## Finding the biaxial strain in its plane that gives WS2 (single layer) a target electron affinity

We search for the biaxial strain in its plane that brings the electron affinity of WS2 (single layer) to 4.468 eV within 0.040 eV, using PBEsol in VASP 6.6.1. Runs are available at 0, +1, +2 and +4 % and at no other setting.

The first run, at 0 %, gives 3.762 eV. The opening run at the edge of the range returns a value below the target. That leaves settings on one side only, and +2 % comes next, with a result of 4.132 eV. A straight line through the last two runs reaches the target at about +3.8 %. The nearest available setting, +4 %, gives 4.466 eV. The value is close enough to the target, so the search concludes after three runs.